We search 15 crystals that contain germanium for a minimum direct gap of 1.9 eV, within 0.2 eV, calculating one candidate after another with PW91 in GPAW 26.7.0. The atoms sit where a prior PBEsol relaxation put them.

Here is the mean atomic mass of every candidate, which we know beforehand.

| candidate | mean atomic mass (u) |
|---|---|
| Si2GePbO8 (C2) | 38.7 |
| GeO2 (P4_12_12) | 34.9 |
| SiGeSnO6 (P2) | 35.0 |
| MgHgGeSnO6 (R3) | 51.2 |
| Si5GeN8 (Pm) | 23.2 |
| HfSi2GeO8 (I-4m2) | 36.3 |
| GeSnO4 (I-4m2) | 42.6 |
| Si2GeO6 (C222) | 25.0 |
| HfSiGeO6 (P2) | 41.7 |
| GeSn3O8 (P-4m2) | 46.4 |
| Sc2SiGeO7 (Cm) | 27.5 |
| GeSnO4 (Cmmm) | 42.6 |
| Hf3GeO8 (C2) | 61.3 |
| SiGeSnSe6 (P2) | 77.0 |
| Ge3N4 (Fd-3m) | 39.1 |

We can use what is known for crystals that contain germanium. In earlier results, those with a higher mean atomic mass mostly had a smaller minimum direct gap, so that is how we pick.

The first candidate is MgHgGeSnO6, and its minimum direct gap comes out as 1.4 eV. That is too low, so the next pick has a lower mean atomic mass: GeSn3O8, at 46.4 u. It gives 1.4 eV. The result falls short, so we pick GeSnO4 (I-4m2), whose mean atomic mass is lower at 42.6 u. We get 1.9 eV. That is close enough to 1.9 eV. This crystal is the answer, and the search took three runs.